Finding the pressure that gives Nb3WO8 (Cmmm) the wanted volume per atom

The volume per atom of Nb3WO8 (Cmmm) depends on the pressure. Target: 11.503 Å³, tolerance 0.020 Å³. Each run is an r2SCAN calculation in VASP 6.6.1. The calculations cover 0, 3, 6, 9 and 12 GPa. No other settings are available.

We begin at 0 GPa and get 11.645 Å³.

Current result: too high. From physics, pressure lowers the volume per atom. So the search moves to 3 GPa. Result: 11.513 Å³. The target was 11.503 Å³. This result is within the tolerance, so the search stops.